Looking among crystals that contain germanium for a set band gap

The search covers 13 crystals that contain germanium, looking for a band gap of 3.467 eV give or take 0.200 eV. Each candidate is calculated in turn, with G0W0@PBEsol in VASP. Crystal structures were relaxed with PBEsol before these calculations.

Known in advance for every candidate is its mean atomic mass, given here.

| candidate | structure | mean atomic mass (u) |
|---|---|---|
| SiGe | Cm | 50.36 |
| GeO2 | I4_1/amd | 34.88 |
| SiGeSn2O8 | Pm | 38.84 |
| Si3GeO8 | Pmmm | 23.74 |
| SiGe | P2_1/m | 50.36 |
| SiGe2 | C2/m | 57.78 |
| SrCaHfGeO6 | F-43m | 47.48 |
| Si2Ge | P-3m1 | 42.93 |
| Si2GeSnO8 | P-1 | 31.29 |
| ZrPtGe | half-Heusler | 119.64 |
| Si7Ge | Cm | 33.65 |
| TiNiGe | half-Heusler | 59.73 |
| GeC | wurtzite | 42.32 |

For crystals that contain germanium, earlier results link a higher mean atomic mass with a smaller band gap in most cases. That trend steers the choice of candidate.

The first candidate is Si2GeSnO8, with a band gap of 4.715 eV.

Above the target, so the search moves to a higher mean atomic mass. Si2Ge, with 42.93 u, gives 0.894 eV.

On a linear estimate the target needs a mean atomic mass of about 35.09 u. Among the remaining candidates, GeO2 is closest at 34.88 u. Its result is 4.590 eV.

A straight line through the two latest results meets the target at a mean atomic mass of about 37.33 u. SiGeSn2O8 (38.84 u) is the nearest still untried, and it gives 3.352 eV.

This crystal is the one sought. The search is complete after four runs.